A maximum zone-centre phonon frequency without LO shift of 380.09 cm⁻¹, to within 20.00 cm⁻¹, is sought among 12 crystals of three elements. One candidate at a time is calculated with vdW-DF-cx in SIESTA.

For each candidate, the mean atomic mass is available in advance, as shown below.

```
candidate     structure  mean atomic mass (u)
NaBiS2             R-3m                 74.02
Sc2H3Br3            R32                 41.58
Zn2NCl             P3m1                 45.05
ZnSnO2             P4mm                 54.02
CoAuSn8            C222                120.56
LaFeSi           P4/nmm                 74.28
HfW3C2         P6_3/mmc                125.67
NbBiO4             Cmmm                 60.98
LiTaO3              R-3                 47.18
SiSnAs2           I-42d                 74.16
YAlO3              P3m1                 32.78
ScPdAs     half-Heusler                 75.43
```

In earlier results for crystals of three elements, the mean atomic mass and the maximum zone-centre phonon frequency without LO shift mostly change in opposite directions: a higher mean atomic mass is accompanied by a lower maximum zone-centre phonon frequency without LO shift. The choice of candidates follows this trend. The first crystal calculated is Sc2H3Br3, with a maximum zone-centre phonon frequency without LO shift of 1483.71 cm⁻¹. Since the result is too high, a higher mean atomic mass is required. The candidate CoAuSn8 (120.56 u) gives 189.94 cm⁻¹. Since the result is too low, a lower mean atomic mass is required. The candidate ScPdAs (75.43 u) gives 227.04 cm⁻¹. As the value lies below the target, ZnSnO2 is selected, having a lower mean atomic mass of 54.02 u. It gives 516.37 cm⁻¹. By a straight line through the last two points, the target lies near a mean atomic mass of 64.10 u. NbBiO4, with 60.98 u, comes closest and gives 734.52 cm⁻¹. For NbBiO4, the rule of thumb fails, as the result departs from the target. Other factors besides the mean atomic mass must play a part, and the search proceeds. Since the result is too high, a higher mean atomic mass is required. The candidate LaFeSi (74.28 u) gives 391.11 cm⁻¹. This is the crystal that was sought, and the search ends after six runs.